Using GPAW 26.7.0 with PBEsol, we calculate the formation energy of 12 crystals that contain nickel one at a time, until one reaches −0.5209 eV/atom within 0.0300 eV/atom.

The table below lists the mean nearest-neighbour distance for each candidate, as known from earlier calculations.

```
candidate           mean nearest-neighbour distance (Å)
NiRu5 (P-6m2)                                    2.5814
Ni3Pd2PtSiGe2 (Pm)                               2.3575
NiCu4AgBi2 (Pm)                                  2.5297
NiCuAg (Cmcm)                                    2.5381
Al2Ni2Cu3Pt3 (Pm)                                2.5368
NiAuPd2Ge2 (P-6m2)                               2.5377
MnNi6Pt (P4/mmm)                                 2.4886
Ba2NiPtO6 (P3m1)                                 2.0807
NiSi (Pnma)                                      2.2671
NiMo3 (Cu3Au type)                               2.7066
NiS (NiAs type)                                  2.3417
Ni4Si3Ge (Cmc2_1)                                2.2796
```

Among crystals that contain nickel, a larger mean nearest-neighbour distance has mostly gone with a higher formation energy in earlier results, and the search uses this as a guide.

For NiMo3, the first candidate, the result is 0.0902 eV/atom.

Above target, so we choose a smaller mean nearest-neighbour distance. MnNi6Pt (2.4886 Å) gives −0.0446 eV/atom.

Too high. Moving to a smaller mean nearest-neighbour distance, we try NiS (2.3417 Å) and get −0.3865 eV/atom.

The linear estimate from the last two results is a mean nearest-neighbour distance of about 2.2840 Å. Ni4Si3Ge, with 2.2796 Å, is nearest among those left and gives −0.5275 eV/atom.

After four runs, Ni4Si3Ge gives −0.5275 eV/atom, which meets the target of −0.5209 eV/atom.